To find the biaxial strain in the (0001) plane at which LaGaO3 (R-3c) has a maximum zone-centre phonon frequency without LO shift of 629.68 cm⁻¹, within 5.00 cm⁻¹, a series of PBE calculations was run in the unnamed code. Runs can be performed at -1.2, 0, +1.2 and +2.4 %, and at no settings in between.

At 0 %, the first calculation gives a value of 662.72 cm⁻¹.

The value is above the target. Since one run alone does not indicate the direction, a second calculation follows at +2.4 %, yielding 615.74 cm⁻¹.

According to a straight line through the previous two runs, the target lies at about +1.7 %. At +1.2 %, the setting closest to this, the calculation gives 638.94 cm⁻¹.

Both neighbouring settings, +1.2 % and +2.4 %, miss the tolerance, although the target of 629.68 cm⁻¹ lies between their results. The search therefore reports +1.2 % as the closest, with 638.94 cm⁻¹. Interpolating linearly between the two results gives an estimate of about +1.7 %.